Search over 11 crystals that contain aluminium for an estimated Vickers hardness of 3.9 GPa, to within 0.2 GPa. Calculations: r2SCAN in VASP 6.6.1, one crystal at a time. From previous calculations, the formation energy of each candidate is as follows.

```json
[
  {"candidate": "AlIn2Sb3", "structure": "P3m1", "formation energy (eV/atom)": -0.233},
  {"candidate": "AlIn4As5", "structure": "I-4m2", "formation energy (eV/atom)": -0.429},
  {"candidate": "Al6As5N", "structure": "P31m", "formation energy (eV/atom)": -0.693},
  {"candidate": "AlIn5N6", "structure": "P31m", "formation energy (eV/atom)": -0.369},
  {"candidate": "AlInAsP", "structure": "P3m1", "formation energy (eV/atom)": -0.495},
  {"candidate": "AlIn2Sb3", "structure": "C222_1", "formation energy (eV/atom)": -0.246},
  {"candidate": "Al3SbAsP", "structure": "Imm2", "formation energy (eV/atom)": -0.491},
  {"candidate": "AlAs", "structure": "wurtzite", "formation energy (eV/atom)": -0.627},
  {"candidate": "Al6SbAs5", "structure": "P3m1", "formation energy (eV/atom)": -0.544},
  {"candidate": "AlAs", "structure": "P4_2/mnm", "formation energy (eV/atom)": -0.560},
  {"candidate": "GaAlN2", "structure": "Cm", "formation energy (eV/atom)": -1.180}
]
```

For crystals that contain aluminium, a higher formation energy has mostly gone with a lower estimated Vickers hardness in earlier results. This guides the choice here.

First candidate: GaAlN2, estimated Vickers hardness 18.3 GPa. Too high, so next a crystal with a higher formation energy: AlIn2Sb3 (C222_1) (formation energy −0.246 eV/atom), which gives 3.9 GPa. This is the crystal sought (target 3.9 GPa). Search stopped after two runs.